Finding the strain along [010] under uniaxial stress that gives Nb2IrRuO8 (Cmmm) a target uniaxial stress

Using PBE in VASP, we looked for the strain along [010] under uniaxial stress at which the uniaxial stress of Nb2IrRuO8 (Cmmm) equals -12.02 GPa to within 1.00 GPa. Because runs can only be done at -3, -1.5, +1.5 and +3 %, the question has to be settled at one of these settings.

A first run at +3 % comes out at 10.10 GPa.

Our current value is too high. Physics points the way here: more stretching needs more tensile stress. Following that, we moved to -1.5 % and obtained -5.75 GPa.

A linear estimate based on the last two runs suggests about -3.3 %, so the next run is at -3 %, which comes out at -11.95 GPa.

This lies within the tolerance of the target, so the search ends here, after three runs.

The table below lists every run described above, in the order they were carried out.

```
strain (%),uniaxial stress (GPa)
3,10.10
-1.5,-5.75
-3,-11.95
```